# Searching films with (11-20) faces for a chosen surface energy

We searched 10 films with (11-20) faces for one with a surface energy of 1.281 J/m², within 0.100 J/m², computing the surface energy of each candidate in turn with PBEsol in VASP. Earlier calculations give the mean nearest-neighbour distance of each candidate, listed below.

```
candidate	crystal structure	film	mean nearest-neighbour distance (Å)
V2AlC(11-20)	P6_3/mmc	4.3 Å	2.106
AlGa3As2P2(11-20)	R3m	9.8 Å	2.374
WMoN(11-20)	R3m	4.3 Å	1.982
Bi3Se2S(11-20)	P-3m1	6.8 Å	2.839
MgGeN2(11-20)	R3m	6.4 Å	1.846
ZrHfSe4(11-20)	R-3m	5.0 Å	2.614
LiNbO3(11-20)	R3c	5.1 Å	1.853
Al4CdPt(11-20)	R-3m	8.5 Å	2.529
YScO3(11-20)	R3c	8.3 Å	2.077
CaIn2(11-20)	P6_3/mmc	4.9 Å	3.018
```

In earlier results for films with (11-20) faces, the surface energy was mostly lower where the mean nearest-neighbour distance was larger. The search uses this as a guide.

The first candidate is Al4CdPt(11-20), whose surface energy comes out as 1.172 J/m². This is too low, so we turned to a crystal with a smaller mean nearest-neighbour distance: AlGa3As2P2(11-20), whose mean nearest-neighbour distance is 2.374 Å, gives 0.789 J/m². The outcome for AlGa3As2P2(11-20) runs against the rule of thumb, showing that the mean nearest-neighbour distance does not account for everything. The search continued. Since the result is too low, we chose YScO3(11-20), whose mean nearest-neighbour distance is smaller at 2.077 Å, and obtained 1.304 J/m². That is close enough to the target, 1.281 J/m², and the search ends with this crystal after three runs.